The question is at which share of Ni replaced by Co the volume per atom of Al2Ni (P-3m1) reaches 13.80 Å³, within 0.01 Å³. I answered it with PET-OMat-S calculations in UPET. You can't pick an arbitrary value here. Runs are possible only at 0, 33.3, 66.7 and 100 %.

A first calculation at 33.3 % comes out at 13.75 Å³. Too low, but a single run doesn't show the trend. A second run at 66.7 % gives 13.69 Å³. A straight line through the last two runs reaches the target at about 5 %. The nearest available setting is 0 %, which gives 13.80 Å³. The result is within the tolerance around the target, which ends the search after three runs.

For reference, here are all the runs described above, in the order they were made:

| share replaced (%) | volume per atom (Å³) |
|---|---|
| 33.3 | 13.75 |
| 66.7 | 13.69 |
| 0 | 13.80 |